### The transverse strain of Zn2Cd5HgSe8 (P3m1) as a function of strain along [0001] under uniaxial stress

Using SevenNet-l3i5+D3(BJ) in SevenNet, we look for the strain along [0001] under uniaxial stress at which Zn2Cd5HgSe8 (P3m1) reaches a transverse strain of -0.56 %, allowing a deviation of 0.07 %. The calculations can only be run at the following settings: -2, -1, +1 and +2 %.

We start at -1 % and obtain 0.35 %. As a crystal that is stretched in one direction usually shrinks across it, and the present value is too high, the search moves towards +1 %. With this setting we obtain -0.35 %.

A linear estimate based on the last two runs places the target at roughly +1.6 %. At +2 %, the closest setting we can use, the result is -0.69 %. The search therefore ends without a setting that reaches the target within the tolerance. The results for +1 % and +2 %, which sit next to each other in the range, bracket the target of -0.56 %, but both lie outside the tolerance. The best we can report is +2 %, with -0.69 %, and a linear interpolation places the target at roughly +1.6 %.